Ba3SrBi2 (Immm): setting the in-plane stress by biaxial strain in the (010) plane

Sought here is the biaxial strain in the (010) plane that gives Ba3SrBi2 (Immm) an in-plane stress of 0.62 GPa within 0.07 GPa. The values come from PET-OMat-S in UPET. Runs are possible only at -1.5, -0.75, +0.75 and +1.5 %.

The search begins at −0.75 %, with a result of −0.33 GPa. So far the result is too low. Because more stretching needs more tensile stress, the search turns to +1.5 %. The run there gives 0.63 GPa.

The target of 0.62 GPa is met within the tolerance, and the search is complete after two runs. By interpolation, the setting for exactly 0.62 GPa is roughly +1.477 %.